For AlCuAs2P2 (C2), the biaxial strain in the (001) plane is sought at which a band gap of 0.94 eV is obtained, with a tolerance of 0.01 eV. All runs were carried out with PBEsol in GPAW. The set of settings for which runs are possible is limited to -1.5, -1, -0.5 and 0 %.

The initial run is performed at 0 % and gives 0.84 eV.

A value that was too low was obtained at the extreme setting used first, so that only one side of the range was left to be searched. The calculation with −1 % gave 0.95 eV.

The result therefore agrees with the target of 0.94 eV within the tolerance, so no further runs were made. In total, two runs were required.